# Dependence of the maximum zone-centre phonon frequency without LO shift of Si (diamond) on pressure

The aim is to find the pressure at which the maximum zone-centre phonon frequency without LO shift of Si (diamond) reaches 546.51 cm⁻¹, within 2.00 cm⁻¹. This is determined by calculations with PBEsol in Quantum ESPRESSO 7.5. The setting can take only the values 0, 2, 4, 6 and 8 GPa, and no others are available for calculation.

Starting at 0 GPa, the calculation gives 509.30 cm⁻¹.

The value from the first run was too low, and that run already used an extreme setting. So the search can only go one way. 4 GPa comes next and gives 529.58 cm⁻¹.

A linear estimate from the last two runs places the target near 7.3 GPa. The closest available setting is 8 GPa, which gives 547.79 cm⁻¹.

This result lies within the tolerance, and the search ended.